Goal: find among 11 crystals that contain titanium one with a formation energy of -0.5467 eV/atom within 0.0800 eV/atom. Candidates are calculated one after another using PBEsol in VASP 6.6.1.

Already available for all candidates: the mean atomic mass.

| candidate | structure | mean atomic mass (u) |
|---|---|---|
| Li2TiMoO4 | P-6m2 | 28 |
| TiMoN2 | P-3m1 | 43 |
| HfTi2Pb3O9 | P-3m1 | 69 |
| ZrTi2NbSi8 | Pmm2 | 42 |
| HfTiIr4 | F-43m | 166 |
| HfTiB2 | Pmc2_1 | 62 |
| ZrTi2O6 | P-3m1 | 31 |
| Sr2ZrTiSe6 | P4/mmm | 79 |
| TiTaGe2O6 | P4/mmm | 47 |
| TiAl3NiPt | Amm2 | 64 |
| LiTi2BiO6 | R3 | 41 |

Earlier results for crystals that contain titanium show a trend. Those with a higher mean atomic mass mostly have a higher formation energy. This guides the choice of the next candidate.

The search starts with ZrTi2NbSi8, which gives -0.6431 eV/atom.

That is too low. Next comes a crystal with a higher mean atomic mass: TiTaGe2O6, at 47 u. It gives -2.0346 eV/atom.

TiTaGe2O6 went the wrong way. So the mean atomic mass alone does not decide the result. The search continues. Since the result is too low, the search turns to Sr2ZrTiSe6, whose mean atomic mass is higher at 79 u. Its result is -1.3597 eV/atom.

Too low. So the next pick has a higher mean atomic mass. HfTiIr4, with 166 u, gives -0.5223 eV/atom.

HfTiIr4 meets the target with -0.5223 eV/atom. The search took four runs.